**A target Debye temperature for InN (wurtzite) and the share of In replaced by Ga that yields it**

We vary the share of In replaced by Ga for InN (wurtzite). The goal is a Debye temperature of 619.2 K, within 10.0 K. The calculations use PBEsol in VASP 6.6.1. Settings in between cannot be run. The allowed settings are 0, 25, 50, 75 and 100 %.

The first run is at 25 %. It gives 414.6 K.
The value falls short of the target. A second run is needed to see the trend. At 75 % we get 531.1 K.
The last step went the right way but not far enough. So we go further, to 100 %. It gives 618.1 K.
The tolerance is met. The search took three runs in total.